Reaching a set mean nearest-neighbour distance in AlGaBi2 (P3m1) by changing the biaxial strain in the (0001) plane

For AlGaBi2 (P3m1), which biaxial strain in the (0001) plane brings the mean nearest-neighbour distance to 2.765 Å, within 0.001 Å? We calculate it with PBEsol, using GPAW. The available runs are at 0, +1, +2 and +3 % only.

The first calculation is at 0 %, and it gives 2.739 Å. We are too low at the moment. We know that stretching a crystal usually moves its atoms apart. That points to +1 %, which gives 2.752 Å. A linear estimate through the last two runs points to about +2.0 %. We run the nearest setting, +2 %, and obtain 2.761 Å. Right direction, too short a step. At +3 %, further on, we get 2.765 Å. That is within the tolerance, so the search stops here.